**Adjusting pressure to reach a set mean nearest-neighbour distance for Si7Ge (Pmm2)**

The aim is to find the pressure at which the mean nearest-neighbour distance of Si7Ge (Pmm2) comes to 2.333 Å, within 0.002 Å, using PBEsol calculations in VASP. The accessible settings are limited to 0, 1, 2, 3 and 4 GPa, and no intermediate values can be run.

A first run at 0 GPa yields 2.357 Å. Physically, pressure usually brings the atoms closer together. The value so far being too high, the next run uses 1 GPa and produces 2.349 Å. Using a straight line through the last two runs, the estimate is about 3.0 GPa. The nearest setting, 3 GPa, yields 2.333 Å. Here the result falls within the tolerance, which concludes the search.